The density of states near the Fermi level is calculated with r2SCAN in the unnamed plane-wave code for one candidate at a time, until one of 17 films that contain titanium gives 0.267 states/eV per atom within 0.040 states/eV per atom.

Values of mean nearest-neighbour distance already calculated for the candidates are collected in the following table.

| candidate | crystal structure | film | mean nearest-neighbour distance (Å) |
|---|---|---|---|
| TiN(001) | rock salt | 8.4 Å | 2.034 |
| Ti3CoPd2Ge3(010) | Amm2 | 5.7 Å | 2.515 |
| TiAl4Mo(001) | C2/m | 6.0 Å | 2.674 |
| TiIr2WO8(001) | Immm | 9.8 Å | 1.937 |
| ZrTiSi2(100) | – | 10 Å, Zr at the surface | 2.547 |
| Ti2Ga(10-10) | – | 8 Å, Ga at the surface | 2.592 |
| TiVSi4(010) | Amm2 | 6.9 Å | 2.437 |
| TiTa3(110) | Fm-3m | 4.7 Å | 2.649 |
| HfTiSi3Ge(100) | C2 | 8.6 Å | 2.559 |
| Ti2BC(100) | P2_1/m | 13.1 Å | 2.012 |
| Ti5Pb2Sb8(101) | – | 11 Å, Pb at the surface | 2.789 |
| TiAl5Ru6(010) | Cmmm | 6.3 Å | 2.565 |
| TiAu4(101) | I4/m | 6.7 Å | 2.690 |
| HfTiCN(11-20) | R3m | 9.4 Å | 2.087 |
| ZrTi2TaSi4(100) | – | 10 Å, Ta at the surface | 2.548 |
| Hf2TiCN2(010) | Imm2 | 4.5 Å | 2.157 |
| TiNiSi(001) | Pnma | 3.5 Å | 2.321 |

Earlier results for films that contain titanium show that those with a larger mean nearest-neighbour distance mostly have a higher density of states near the Fermi level. This is used to guide the choice of candidates.

For ZrTi2TaSi4(100), the first candidate, the density of states near the Fermi level comes out as 0.469 states/eV per atom. Too high. A smaller mean nearest-neighbour distance is chosen next, that of TiVSi4(010) (2.437 Å), which yields 0.449 states/eV per atom. The result is too high. TiNiSi(001), whose mean nearest-neighbour distance is smaller at 2.321 Å, follows and gives 0.984 states/eV per atom. The value for TiNiSi(001) departs from the target despite the rule of thumb, indicating that the mean nearest-neighbour distance is not decisive by itself. The search proceeds. Since the value is too high, TiIr2WO8(001) is calculated next for its smaller mean nearest-neighbour distance of 1.937 Å. The result is 0.272 states/eV per atom. The search among the crystals ends here, since this one fulfils the condition.